**Determination of the biaxial strain in the (001) plane at which TiSi2C3 (I-4m2) attains a specified volume per atom**

Calculations with PET-OMat-S in UPET 0.3.1 are used to establish the biaxial strain in the (001) plane that gives TiSi2C3 (I-4m2) a volume per atom of 11.66 Å³, to within 0.03 Å³. No settings other than -2, -1, 0, +1 and +2 % are available for runs.

Starting at 0 %, the calculation yields 11.44 Å³. Because stretching a crystal usually gives it more volume, a value that is too low indicates on which side the search should continue. Accordingly, +2 % is tried next, and 11.71 Å³ is obtained.

Between 0 % and +2 % the target must be crossed, so +1 % is taken next, with the result 11.58 Å³. Although the target of 11.66 Å³ lies between the results for the adjacent settings +1 % and +2 %, both results are outside the tolerance, and the search is closed without a match. The closest value, 11.71 Å³, is obtained at +2 %. Interpolating linearly between the two results gives about +1.6 % for the target.